# Tuning the maximum zone-centre vibration frequency of CdSe (zinc blende) by share of Se replaced by S

The aim is to find the share of Se replaced by S at which CdSe (zinc blende) has a maximum zone-centre vibration frequency of 181.9 cm⁻¹ to within 5.0 cm⁻¹. Each run is a PBEsol calculation in VASP 6.6.1. No settings other than 0, 25, 50, 75 and 100 % can be run.

The first run, at 100 %, gives 285.7 cm⁻¹. Since the first run, at the extreme setting, came out too high, the search can only move in one direction. 75 % comes next and gives 277.3 cm⁻¹. The last step helped but fell short. The run at 25 %, further along, gives 256.3 cm⁻¹. The change was in the right direction but too small, so the next run is at 0 %. It gives 183.6 cm⁻¹. With the result this close to 181.9 cm⁻¹, within the tolerance, no further runs are needed. The search took four runs.